We sought the pressure at which VGe2Sb (P3m1) had a volume per atom of 21.749 Å³, within 0.100 Å³, and answered the question with r2SCAN+D3(BJ) in VASP 6.6.1. No settings other than 0, 2, 4 and 6 GPa could be used for the runs.

The value obtained in the first run, at 0 GPa, was 22.547 Å³. The value obtained so far was too high. Since pressure lowers the volume per atom, the next run used 2 GPa, which gave 21.748 Å³. This result met the target of 21.749 Å³ within the tolerance, which ended the search after two runs.